Selecting from crystals of 5 elements by formation energy

Which of the 10 crystals of 5 elements has a formation energy of −2.720 eV/atom, within 0.100 eV/atom? We calculate the formation energy of one candidate after another with MACE-MPA-0 in MACE. The following table gives the volume per atom of every candidate, as found in earlier calculations.

| candidate | volume per atom (Å³) |
|---|---|
| ScGeBiTe2Se2 (Pmm2) | 29.713 |
| HfSiGeSnO8 (C2) | 19.322 |
| Sr2MgNb2PbO9 (P-3m1) | 13.464 |
| Sr4TaNbAl2O12 (I4/mmm) | 12.486 |
| KNaLa2Ti4O12 (Imm2) | 12.133 |
| La4Zn8As3PC4 (I4mm) | 18.919 |
| Al2GaInAs3P (Amm2) | 24.229 |
| Sr3ZrHfSnO9 (Amm2) | 14.271 |
| ZrHfSnPb3O9 (P3m1) | 14.767 |
| Ba2LaCu2BiO7 (Pmm2) | 15.678 |

Earlier results for crystals of 5 elements show that those with a larger volume per atom mostly have a higher formation energy, and we use this to guide the choice of the next candidate.

1. The first candidate is HfSiGeSnO8, whose formation energy comes out at −2.416 eV/atom.
2. The value is too high. A smaller volume per atom should help, so we take La4Zn8As3PC4, whose volume per atom is 18.919 Å³, and obtain −0.245 eV/atom.
3. The result for La4Zn8As3PC4 moved away from the target, against the rule of thumb, so the volume per atom is not all that counts. The search continues nonetheless. Since the result is above the target, we turn to a crystal with a smaller volume per atom, namely KNaLa2Ti4O12 (12.133 Å³). It gives −3.197 eV/atom.
4. A straight line through the last two results puts the target at a volume per atom of about 13.230 Å³. Of the candidates left, Sr2MgNb2PbO9 comes nearest with 13.464 Å³, and it gives −2.742 eV/atom.

We have therefore found the crystal in question and can stop here.